This search looks for the biaxial strain in the (0001) plane at which the effective hole mass of AlBN2 (R3m) comes to 0.766 mₑ, within 0.009 mₑ, using PBEsol in VASP 6.6.1. For this question, the workflow performs runs at -1.5, 0, +1.5 and +3 % and at no intermediate setting.

A first run at 0 % returns 0.839 mₑ.

Too high, and with only one run the right direction is unclear, so we probe +1.5 %, which returns 0.792 mₑ.

A straight line through the last two runs reaches the target at about +2.3 %. The nearest available setting is +3 %, which gives 0.749 mₑ.

The target of 0.766 mₑ lies between the results for +1.5 % and +3 %, which are neighbouring settings, but neither result falls within the tolerance. The closest is +3 %, with 0.749 mₑ. A straight line between the two results reaches the target at about +2.4 %.